Target: a density of 17.52 g/cm³, within 0.30 g/cm³. Candidates: 12 crystals that contain titanium. Each is calculated in turn with PBE+D3(BJ) in VASP. The following table gives each candidate with its mean atomic mass, known beforehand.

```json
[
  {"candidate": "Ba7Ti8O24 (P1)", "mean atomic mass (u)": 44.3},
  {"candidate": "TiB4 (P6/mmm)", "mean atomic mass (u)": 18.2},
  {"candidate": "TiPt3 (Cu3Au type)", "mean atomic mass (u)": 158.3},
  {"candidate": "PbTiO3 (cubic perovskite)", "mean atomic mass (u)": 60.6},
  {"candidate": "BaTiO3 (R3m)", "mean atomic mass (u)": 46.6},
  {"candidate": "TiSe (CsCl type)", "mean atomic mass (u)": 63.4},
  {"candidate": "SrTiO3 (cubic perovskite)", "mean atomic mass (u)": 36.7},
  {"candidate": "Ti3Al (P6_3/mmc)", "mean atomic mass (u)": 42.6},
  {"candidate": "TiAl (P4/mmm)", "mean atomic mass (u)": 37.4},
  {"candidate": "Ti3Pt (Pm-3n)", "mean atomic mass (u)": 84.7},
  {"candidate": "TiRh3 (Cu3Au type)", "mean atomic mass (u)": 89.1},
  {"candidate": "TiP2O2 (P-3m1)", "mean atomic mass (u)": 28.4}
]
```

Guide for the search: earlier results for crystals that contain titanium. In these, the density is mostly higher where the mean atomic mass is higher. The first calculation is for BaTiO3. The result is 5.91 g/cm³. The value lies below the target. So the next candidate should have a higher mean atomic mass. TiPt3 is chosen, at 158.3 u. Its result is 17.69 g/cm³. This crystal is the one sought. The search ends after two runs.